**Adjusting pressure to reach a target lattice parameter a for GeSb2Te4 (I-4m2)**

At which pressure does the lattice parameter a of GeSb2Te4 (I-4m2) equal 6.1203 Å, within 0.0040 Å? MACE-MPA-0 calculations in MACE are used to answer this. Runs are available at 0, 0.5, 1, 1.5 and 2 GPa and at no intermediate or further settings.

At 1.5 GPa, the first calculation gives 6.0569 Å. Because pressure usually shortens the lattice parameters, a value that is too low indicates which side to search. The next setting was 0.5 GPa, and the result was 6.0992 Å.

Drawing a straight line through the last two points puts the target near 0.00 GPa. The run at 0 GPa, the nearest available setting, gives 6.1218 Å. This meets the target within the tolerance. The search stops here, with three runs made in total.